### Among films that contain antimony, a crystal with the wanted electron affinity

One candidate at a time, PW91 calculations in GPAW give the electron affinity of 11 films that contain antimony, with the aim of reaching 3.53 eV within 0.03 eV. All structures used here had first been relaxed with PBE. Earlier calculations give the following band gap for each of the candidates.

```
candidate             crystal structure                     film  band gap (eV)
Cd2Si2SbAs3(11-20)                    –   8 Å, Sb at the surface           0.24
Al5Ga5In5Sb6As9(010)                  –  10 Å, Sb at the surface           0.29
Al2Ga4Sb4AsP(010)                     –    9 Å, P at the surface           0.66
InSb(110)                   zinc blende                   18.8 Å           0.27
AlGa2Sb2As(010)                       –   9 Å, As at the surface           0.77
Al4Ga6Sb5As5(11-20)                   –   9 Å, As at the surface           0.77
Al4Ga6Sb5P5(11-20)                    –    9 Å, P at the surface           0.53
In2BiSb(11-20)                      R3m                    4.8 Å           0.95
Co2SbAsS2(001)                     P2_1                   17.2 Å           0.30
GaInSbAs(11-20)                    P3m1                    4.4 Å           1.51
AlGa2Sb3(11-20)                    P3m1                    8.8 Å           0.76
```

Since earlier results for films that contain antimony show that those with a larger band gap mostly have a smaller electron affinity, the band gap of each candidate offered a guide to where its electron affinity would lie.

The first candidate is Al5Ga5In5Sb6As9(010), and its electron affinity comes out as 4.12 eV. This is too high, so a crystal with a larger band gap is next: In2BiSb(11-20), whose band gap is 0.95 eV. It gives 3.52 eV. This matches the target of 3.53 eV, so the search stops with this crystal.